**Matching a target density among crystals that contain copper**

Which of 12 crystals that contain copper has a density of 9.59 g/cm³, within 0.20 g/cm³? The density is calculated with LDA in CP2K, one candidate at a time. We already have the mean atomic mass for all candidates, as listed here.

| candidate | structure | mean atomic mass (u) |
|---|---|---|
| Ni3Cu3Si2 | Pmm2 | 52.9 |
| NiCu2Ag | P2 | 73.4 |
| KNa2CuO2 | I4mm | 30.1 |
| TiAlCu | P3m1 | 46.1 |
| CuO2 | R-3m | 31.8 |
| CuAgSn | P3m1 | 96.7 |
| Cu2HgSiTe4 | Ama2 | 108.3 |
| LaCuO3 | cubic perovskite | 50.1 |
| CuO | wurtzite | 39.8 |
| NiCu2Ag3Sb2 | R3m | 94.1 |
| NiCu | CsCl type | 61.1 |
| In2CuBiSe2 | I-4m2 | 110.0 |

The choice is guided by a trend seen earlier for crystals that contain copper. Those with a higher mean atomic mass mostly show a higher density.

1. First calculated: CuO, giving 6.13 g/cm³.
2. Below the target. Next is NiCu2Ag3Sb2, with a mean atomic mass of 94.1 u, which is higher. The calculation gives 9.73 g/cm³.

That matches the target 9.59 g/cm³ within the tolerance, and the search ends after two runs.